### Debye temperature among crystals of space group P3m1

This entry seeks, among 13 crystals of space group P3m1, one with a Debye temperature of 149 K, within 20 K. The Debye temperature is calculated for one candidate at a time with PET-MAD-S 1.6 in UPET 0.3.1.

The table lists the volume per atom for each candidate, known from earlier calculations.

| candidate | volume per atom (Å³) |
|---|---|
| Ta2VCN2 | 10.3 |
| CdHg2Te2Se | 33.5 |
| Cd2HgTe2S | 31.9 |
| MgCu7Se2S6 | 18.5 |
| CdSnPbTe3 | 31.8 |
| Zn2CdHg3S6 | 23.7 |
| Sr3CaMg8 | 31.3 |
| Zn3Hg3Te4Se2 | 29.9 |
| In6AsP5 | 26.1 |
| Si2Ge3Sn | 23.7 |
| WSi3C4 | 10.9 |
| Ge8Sn4Te8SeS3 | 27.6 |
| Si4GePb | 23.7 |

For crystals of space group P3m1, earlier results show that the Debye temperature is mostly lower where the volume per atom is larger. This rule guides which candidate comes next. For WSi3C4, the first candidate, the calculation gives 707 K. Too high a value calls for a larger volume per atom. The candidate Cd2HgTe2S, with 31.9 Å³, is calculated next and gives 156 K. The search ends here, since this crystal meets the target of 149 K.